At which pressure does the mean nearest-neighbour distance of HfTi2TaSi4 (Pmmm) come to 2.5462 Å, within 0.0030 Å? Calculations with r2SCAN in VASP answer this. Runs are available only at the following settings: 0, 4, 8, 12 and 16 GPa.

The first calculation is done at 0 GPa and comes out at 2.5975 Å. So far the result is too high. It is known that pressure usually brings the atoms closer together, which points the search toward 8 GPa. That run gives 2.5684 Å.

The last step went the right way but not far enough, so the next run goes further, to 12 GPa. It gives 2.5570 Å. A linear estimate based on the last two runs suggests 15.8 GPa. Since 16 GPa is the nearest setting available, that is where the next run goes. It gives 2.5457 Å. That is within the tolerance, so the search ends here.